## Finding the biaxial strain in the (001) plane that gives LaAlO3 (Imma) a wanted volume per atom

Question: at what biaxial strain in the (001) plane is the volume per atom of LaAlO3 (Imma) equal to 11.34 Å³, within 0.03 Å³? Method: PBEsol calculations with CP2K 2026.2. Only the settings 0, +1.2, +2.4 and +3.6 % are available for runs.

The search begins at +1.2 %, which gives 11.16 Å³. The value is too low. Since stretching a crystal usually gives it more volume, the next setting to try is +2.4 %, which gives 11.36 Å³.

That is close enough to the target of 11.34 Å³, and we are done after two runs. Between the runs, exactly 11.34 Å³ would lie at about +2.28 %, by interpolation.